# Searching crystals of space group R3m for a wanted maximum zone-centre phonon frequency without LO shift

Which of 9 crystals of space group R3m has a maximum zone-centre phonon frequency without LO shift of 176 cm⁻¹, within 10 cm⁻¹? To answer this, we run LDA calculations in GPAW, one candidate at a time.

The table below lists the bulk modulus for each candidate, taken from earlier calculations.

| candidate | bulk modulus (GPa) |
|---|---|
| CdHgSeS | 62.24 |
| Y2Ni2SiTe | 105.04 |
| GaTlAsP | 67.30 |
| ZnCdSeS | 70.22 |
| GeSe | 55.44 |
| AlBAs2 | 95.42 |
| GeTe | 48.56 |
| GaAlAs2 | 76.02 |
| GeS | 60.39 |

Among crystals of space group R3m, a higher bulk modulus mostly goes with a higher maximum zone-centre phonon frequency without LO shift, according to earlier results. This guides which candidate I pick next.

Our first calculation treats CdHgSeS and gives a maximum zone-centre phonon frequency without LO shift of 260 cm⁻¹. To bring the result down, we look for a crystal with a lower bulk modulus. GeSe, at 55.44 GPa, gives 121 cm⁻¹. A linear estimate from the last two results points to a bulk modulus of about 58.13 GPa. GeS comes closest among those left, with 60.39 GPa, and gives 146 cm⁻¹. For the target of 176 cm⁻¹, the rule and the results so far narrow the bulk modulus to the range between 60.39 GPa and 62.24 GPa. None of the remaining candidates lies in that range, so the search finds no crystal. GeS's value of 146 cm⁻¹ is the closest I obtain.